Calculations with SevenNet-l3i5+D3(BJ), carried out in SevenNet, are used to find the share of Gd replaced by Y at which GdScO3 (Pnma) has a lattice parameter c of 5.474 Å, to within 0.002 Å. At settings other than 0, 25, 50, 75 and 100 %, no runs could be done.

The search begins at 50 %, where the result is 5.461 Å. Being too low, the result calls for a change of setting whose direction is not yet known. The run at 25 % gives 5.473 Å. This lies within the tolerance, and the search ends after two runs.